Which of 12 crystals that contain nitrogen has a band gap of 2.21 eV, within 0.10 eV? The band gap is calculated for one candidate at a time. The calculations use LDA in GPAW. The geometries were not relaxed in this step. They had been relaxed with PBE before.

The table lists the mean atomic mass of each candidate. These values are already known.

```
candidate    structure  mean atomic mass (u)
InAlN2            R-3m                  42.5
ZrSiGeN4            Pm                  35.4
MgPd2PtN3F3         Pm                  53.1
ScGaN2            P3m1                  35.7
W5Mo3N8          P-3m1                  82.4
YGa6InN8         P-42m                  45.9
SiGeN2O             Cc                  28.9
YAl4GaN6            Cm                  29.2
TaVN2              P-6                  65.0
In6PN5              Cm                  65.8
AlGa2N3           P3m1                  34.7
NbMoN2           P-6m2                  54.2
```

Earlier results for crystals that contain nitrogen show a trend. Those with a higher mean atomic mass mostly have a smaller band gap. This guides the choice. The first calculation is for MgPd2PtN3F3. It gives a band gap of 0.00 eV. Too low. The next candidate needs a lower mean atomic mass. That is YAl4GaN6, at 29.2 u. Its result is 2.77 eV. Use a straight line through the two latest results. It suggests a mean atomic mass of about 34.0 u. The nearest candidate left is AlGa2N3, at 34.7 u. It gives 2.32 eV. A linear estimate from the last two results gives a mean atomic mass of about 36.0 u. ScGaN2 is nearest among those left. Its mean atomic mass is 35.7 u, and it gives 2.17 eV. This meets the target. The crystal is ScGaN2, with 2.17 eV.